### Searching germanium-doped crystals for a chosen substitution energy

Among 14 germanium-doped crystals, we look for one with a substitution energy of -0.838 eV, within 0.200 eV. We calculate candidates one by one with SevenNet-0 in SevenNet 0.13.0.

Earlier calculations give the change in volume per atom of each candidate:

<table>
<tr><th>candidate</th><th>crystal structure</th><th>defect</th><th>change in volume (%)</th></tr>
<tr><td>Sc3InN4</td><td>Cmmm</td><td>Ge-doped, cell of 32 atoms</td><td>5.218</td></tr>
<tr><td>ScGa2InO6</td><td>P-3m1</td><td>Ge-doped, cell of 30 atoms</td><td>0.508</td></tr>
<tr><td>Mg2SiSnN4</td><td>I-4</td><td>Ge-doped, cell of 32 atoms</td><td>-2.375</td></tr>
<tr><td>CoSi</td><td>P2_13</td><td>Ge-doped, cell of 32 atoms</td><td>0.761</td></tr>
<tr><td>Al2O3</td><td>R-3c</td><td>Ge-doped, cell of 40 atoms</td><td>1.427</td></tr>
<tr><td>TiAl3</td><td>Cu3Au type</td><td>Ge-doped, cell of 32 atoms</td><td>0.047</td></tr>
<tr><td>AlB2</td><td>P6/mmm</td><td>Ge-doped, cell of 24 atoms</td><td>1.101</td></tr>
<tr><td>Al4SbP3</td><td>Cm</td><td>Ge-doped, cell of 32 atoms</td><td>0.778</td></tr>
<tr><td>YRu2Si2</td><td>I4/mmm</td><td>Ge-doped, cell of 25 atoms</td><td>0.799</td></tr>
<tr><td>AlGa2P3</td><td>P3m1</td><td>Ge-doped, cell of 24 atoms</td><td>0.088</td></tr>
<tr><td>GaAlAs2</td><td>Cm</td><td>Ge-doped, cell of 36 atoms</td><td>0.198</td></tr>
<tr><td>Na2CdSiO4</td><td>C222_1</td><td>Ge-doped, cell of 32 atoms</td><td>1.551</td></tr>
<tr><td>Ga7AsP6</td><td>Imm2</td><td>Ge-doped, cell of 28 atoms</td><td>0.090</td></tr>
<tr><td>GaInN2</td><td>Cm</td><td>Ge-doped, cell of 36 atoms</td><td>-0.369</td></tr>
</table>

The choice follows a trend seen in earlier results for germanium-doped crystals. Those with a larger change in volume per atom mostly have a higher substitution energy.

We begin the search with Ge-doped Al2O3 and obtain 5.157 eV. Since the value lies above the target, we move to a smaller change in volume per atom and take Ge-doped Mg2SiSnN4, at -2.375 %. It yields -0.842 eV. The result lies within the tolerance of the target, which makes this the crystal we seek.